This part asks at which strain along [001] under uniaxial stress the volume per atom of InH2F (P4/mmm) comes to 14.856 Å³, with a tolerance of 0.020 Å³. To answer this, calculations were run with LDA in SIESTA 5.4.2. Only a fixed set of settings is available for the runs, namely -1.5, -0.75, 0, +0.75 and +1.5 %.

The search starts at 0 %, where the result is 14.951 Å³.

Because stretching a crystal usually gives it more volume, and the value at this point is too high, it makes sense to move to -1.5 %. This run gave 14.767 Å³.

A linear estimate from the last two runs gives about -0.77 %. The next run is therefore made at -0.75 %, the nearest available setting, and gives 14.859 Å³.

This result is close enough to the target of 14.856 Å³, and the search stops after three runs.